## Screening of crystals of three elements for a target maximum zone-centre phonon frequency without LO shift

A maximum zone-centre phonon frequency without LO shift of 179.0 cm⁻¹, within 20.0 cm⁻¹, is sought among 11 crystals of three elements. For this purpose, the candidates are calculated individually with SevenNet 0.13.0 at the SevenNet-l3i5 level.

The bulk modulus of each candidate, known from earlier calculations, is listed in the following table.

```
candidate  structure  bulk modulus (GPa)
Sc3ZnO         Pm-3m                86.2
Al2Co2Pt      I4/mmm               189.6
VWN2            Pmm2               366.0
ZrMoSi4           P2               156.2
Al2CuIr         Cmmm               137.0
ZrTiC2        P4/nmm               216.9
NiPdSn8         C222                53.1
CdSnSb2          R3m                35.1
BaTiSe3         P3m1                48.2
FeNi6Pt       P4/mmm               223.0
NiSnO3           R3c               161.0
```

Among crystals of three elements, earlier results indicate that the maximum zone-centre phonon frequency without LO shift is mostly higher where the bulk modulus is higher. This trend was used in selecting candidates. A first calculation is performed for NiSnO3 and yields a maximum zone-centre phonon frequency without LO shift of 650.6 cm⁻¹. With the result above the target, CdSnSb2 is selected next for its lower bulk modulus of 35.1 GPa. This yields 174.4 cm⁻¹. As this value lies within the tolerance of the target, the search among the crystals was concluded with this candidate.